# Finding the biaxial strain in the (0001) plane that gives AlAgPt3O8 (R3m) the minimum direct gap we want

I searched for the biaxial strain in the (0001) plane at which the minimum direct gap of AlAgPt3O8 (R3m) is 1.10 eV, give or take 0.01 eV, using PBEsol in GPAW 26.7.0. Only -2, -1, 0, +1 and +2 % are available as settings for these runs.

I started at 0 %, which gave 1.08 eV. It came out too low. To find out which way to go, I ran +1 % as well and got 1.10 eV. This lands close enough to the target of 1.10 eV, and the search ended after two runs.